### Thickness of a film with (11-20) faces as a handle on the mean nearest-neighbour distance of Al3AsP2 (P3m1)

The goal is to find the thickness of a film with (11-20) faces at which the mean nearest-neighbour distance for Al3AsP2 (P3m1) comes to 2.3419 Å, within 0.0010 Å. I ran MACE-MPA-0 calculations in MACE at several settings. Runs are limited to 3.9, 5.9, 7.8 and 9.8 Å, and no other settings are available.

The first setting tried is 3.9 Å, which gives 2.3302 Å. Since the first run used an extreme setting and its value was too low, the search can only move one way from there. The next run, with 5.9 Å, gave 2.3414 Å. This one is inside the tolerance, which ends the search.